The task: find the biaxial strain in the (0001) plane at which WMoSe2S2 (P3m1) has a mean nearest-neighbour distance of 2.4674 Å, to within 0.0010 Å. We compute with SevenNet-l3i5+D3(BJ) in SevenNet. The set of possible settings consists of -2.4, -1.2, 0, +1.2 and +2.4 % and nothing in between.

The first run, at 0 %, gives 2.4518 Å. We know that stretching a crystal usually moves its atoms apart. With the current value too low, this points to +1.2 %, which yields 2.4591 Å.

The linear estimate from the last two runs points to about +2.6 %. We run at +2.4 %, the closest available setting, and obtain 2.4669 Å. That is close enough to the target 2.4674 Å, and the search ends. It takes three runs in total.